Out of 12 crystals that contain silver, the goal is one with a bulk modulus of 16.8 GPa, within 3.0 GPa. Candidates are calculated one after another with PET-OMat-S in UPET.

From earlier calculations we already know the formation energy of each candidate:

```
candidate	formation energy (eV/atom)
Sr2AgPtAs2 (P-6m2)	-0.88
Li2Ag2Sn2SbAs3 (Fmm2)	-0.19
AgSbS2 (R3m)	-0.14
NiCu2Ag3Sn2 (Pm)	0.04
K4NaAgCl6 (Cmmm)	-1.79
HfAg3 (Cu3Au type)	0.20
Al3AgAsPTe2 (I2_12_12_1)	-0.42
ZnAg (CsCl type)	-0.05
Ag2HgSnSe2S2 (C2)	-0.24
Ag2Au3Pt5 (P1)	0.02
Co2CuAg3Sn2 (P-4m2)	0.18
TmCo3Ag2 (P6/mmm)	0.08
```

Earlier results for crystals that contain silver show that those with a higher formation energy mostly have a higher bulk modulus. That is a useful guide when choosing the next candidate.

The calculation for HfAg3, the first candidate, gives 102.2 GPa. The result is above the target, so I moved to a crystal with a lower formation energy, namely Sr2AgPtAs2 (−0.88 eV/atom). That gives 58.9 GPa. Too high. A lower formation energy should help, so K4NaAgCl6 is next, with a formation energy of −1.79 eV/atom, and it gives 17.7 GPa. So this crystal is the one, found after three runs.